## Sb2Te2S (P3m1): density controlled by biaxial strain in the (0001) plane

Target: a density of 6.236 g/cm³ ± 0.010 g/cm³ for Sb2Te2S (P3m1). Setting varied: biaxial strain in the (0001) plane. Method: PBE+D3(BJ), run in CP2K 2026.2. Runs are possible only at the following settings: -3.6, -2.4, -1.2 and 0 %.

The search starts at 0 %, which gives 6.122 g/cm³.

-1.2 % is chosen next, because the value is too low and stretching a crystal usually lowers its density. It gives 6.191 g/cm³.

A straight line through the last two runs reaches the target at about -2.0 %. The nearest available setting is -2.4 %, which gives 6.263 g/cm³.

Neither -2.4 % nor -1.2 %, which are neighbours, gives a result within the tolerance of the target, although 6.236 g/cm³ lies between their results. The best is -2.4 % at 6.263 g/cm³. Interpolating linearly gives about -1.9 % for the target.